This page records a search for the share of La replaced by Y that brings the mean nearest-neighbour distance of LaN (rock salt) to 2.65 Å (tolerance 0.01 Å), using MACE-MPA-0 in MACE. I have 0, 25, 50, 75 and 100 % to choose from when setting up runs, and nothing in between.

The first run, at 75 %, gives 2.51 Å. The result is too low. I made a second run at 25 % to find the direction, and it gives 2.61 Å. By a straight line through the two latest results the target lies at about 5 %. At 0 %, the closest available, I get 2.65 Å. That is within the tolerance, so the search ends here.